## Finding a crystal with a given effective hole mass among crystals that contain zinc

Among 11 crystals that contain zinc, we look for an effective hole mass of 2.4 mₑ with a tolerance of 0.1 mₑ. The effective hole mass of each candidate is calculated with PBE in SIESTA 5.4.2, one at a time.

Earlier calculations give the band gap of each candidate, as listed below.

| candidate | band gap (eV) |
|---|---|
| ZnCd3Se2S2 (Pm) | 0.768 |
| HfZnO3 (R3c) | 3.535 |
| MgZnGaCuS4 (I-4) | 1.430 |
| MgZn2O3 (P3m1) | 1.382 |
| Ca8ZnCdO10 (R-3m) | 2.583 |
| Zn3HgTe4 (P3m1) | 0.633 |
| ZnCd3Hg2Te6 (P3m1) | 0.304 |
| Ca2ZnCl2O2 (I4/mmm) | 2.167 |
| ZnCu4HgSi2Se8 (C2) | 0.312 |
| MgZn2CdO4 (P-42m) | 0.900 |
| Ca3ZnO4 (Imm2) | 2.199 |

Among crystals that contain zinc, a larger band gap mostly goes with a larger effective hole mass, as earlier results show. We use this to choose among the candidates.

We start with ZnCd3Se2S2, which gives 0.3 mₑ. The value is short of the target, so a crystal with a larger band gap comes next. For HfZnO3, with 3.535 eV, the result is 2.4 mₑ. This crystal meets the target of 2.4 mₑ within the tolerance. The search ends here, after two runs.